At what biaxial strain in the (100) plane does Pb4TeSeS2 (Pm) attain a density of 7.596 g/cm³, to within 0.008 g/cm³? Calculations with rev-vdW-DF2 in VASP 6.6.1 are used to answer this. Within this study, a crystal can be evaluated at 0, +0.75, +1.5 and +2.25 % only.

A first calculation is made at 0 % and returns 7.700 g/cm³. So far the value is too high. It is known that stretching a crystal usually lowers its density. The search therefore moves to +0.75 %, and the result is 7.645 g/cm³. A linear estimate from the two latest runs gives approximately +1.42 %. The nearest available setting is +1.5 %, where the result is 7.591 g/cm³. This agrees with the target of 7.596 g/cm³ within the tolerance, and the search ends after three runs.